# Selection of a crystal by minimum direct gap from sheets that contain gallium

We sought, among 13 sheets that contain gallium, a crystal with a minimum direct gap of 2.071 eV to within 0.050 eV. Candidates were calculated one after another with r2SCAN+D3(BJ) using VASP.

Values of the mean nearest-neighbour distance from earlier calculations are collected for all candidates in the following table.

| candidate | form | mean nearest-neighbour distance (Å) |
|---|---|---|
| Ga4Se3S | single layer | 2.4066 |
| GaSb3Te2SeS3 | single layer | 2.6195 |
| GaSe | turned 180°, Se over a hollow | 2.4446 |
| Ga2InTeSe2 | 2 layers | 2.5305 |
| GaIn3Se2S2 | single layer | 2.4926 |
| Ga6TeSe5 | 2 layers | 2.4584 |
| Ga2TeSe | parallel, Te over a hollow | 2.4963 |
| GaS | turned 180°, S over a hollow | 2.3266 |
| Ga2TeS | single layer | 2.4627 |
| Ga5InTe6 | 2 layers | 2.5751 |
| GaTlTeSe | single layer | 2.6567 |
| GaIn3Se4 | single layer | 2.5714 |
| Ga3In3Se4S2 | 2 layers | 2.4722 |

Among sheets that contain gallium, a larger mean nearest-neighbour distance has mostly been found together with a smaller minimum direct gap in earlier results, and the selection of candidates was guided accordingly.

The calculation for Ga4Se3S, taken first, gives 2.644 eV. To lower the result, we selected a crystal with a larger mean nearest-neighbour distance: Ga2TeSe, at 2.4963 Å. Its calculation yields 1.395 eV. Fitting a straight line to the last two points, the target corresponds to a mean nearest-neighbour distance near 2.4478 Å. GaSe, at 2.4446 Å, is the nearest candidate left and yields 2.053 eV. With the tolerance met, this crystal is identified as the one sought.